Which of the crystals that contain selenium has the density I want?

Among 13 crystals that contain selenium, I looked for a density of 6.775 g/cm³ to within 0.100 g/cm³, calculating one candidate at a time with PBEsol in SIESTA 5.4.2. The mean atomic mass is already known for all candidates, as listed here:

| candidate | structure | mean atomic mass (u) |
|---|---|---|
| SnSe | NiAs type | 99 |
| Mg3Te2Se | P3m1 | 68 |
| SnPb2Se3 | P-3m1 | 128 |
| Cd4Te2SeS | Cm | 102 |
| V2TeSe | P-6m2 | 77 |
| Ga4GeSb2Se | I-42m | 84 |
| LiTaSe3 | R3c | 85 |
| MgZnSe2 | R-3m | 62 |
| Cd6TeSeS4 | P3m1 | 84 |
| Cd5Se2S3 | R3m | 82 |
| SnPbSeS | P2_1/m | 109 |
| K2NaNb3Se9 | P3m1 | 73 |
| Zn2TeSe | R-3m | 84 |

Among crystals that contain selenium, earlier results suggest that a higher mean atomic mass mostly goes with a higher density. That gave me a way to choose. The search opens with Ga4GeSb2Se, whose density turns out to be 5.240 g/cm³. That is too low, so next comes a crystal with a higher mean atomic mass: SnPbSeS, with 109 u. It gives 6.859 g/cm³. This is the crystal I was looking for, and the search ends after two runs.